### Finding the share of Al replaced by In that gives Al3GaO6 (R3) its target volume per atom

This search fixes the share of Al replaced by In for which Al3GaO6 (R3) reaches a volume per atom of 10.54 Å³, give or take 0.20 Å³. Calculations: SevenNet-l3i5, SevenNet. We can run the calculations only at 0, 33.3, 66.7 and 100 %.

First run at 100 %: 12.40 Å³. The value from the first run, at an end of the range, is too high. The search therefore continues on the remaining side with 33.3 %, and the result is 10.10 Å³. The target lies between the results at 33.3 % and 100 %, so we run next at 66.7 %, between them. It gives 11.03 Å³. The available settings offer no match. 33.3 % and 66.7 % are neighbours whose results enclose 10.54 Å³, and both miss it by more than the tolerance. The nearest is 33.3 %, which gives 10.10 Å³, and a straight line between the results crosses the target near 49 %.